Which pressure brings HgO (rock salt) to the set mean nearest-neighbour distance

For HgO (rock salt), the pressure is varied until the mean nearest-neighbour distance is 2.4146 Å within 0.0040 Å. Each run is an r2SCAN calculation in GPAW. Possible settings: 0, 4, 8, 12 and 16 GPa only.

Run one is at 0 GPa and gives 2.4369 Å.

Current result too high, and pressure usually brings the atoms closer together, so the search moves to 8 GPa. Result: 2.3950 Å.

Drawing a straight line through the last two results puts the target near 4.3 GPa. Next run at 4 GPa, the nearest available, gives 2.4145 Å.

Close enough to 2.4146 Å, and the search stops here.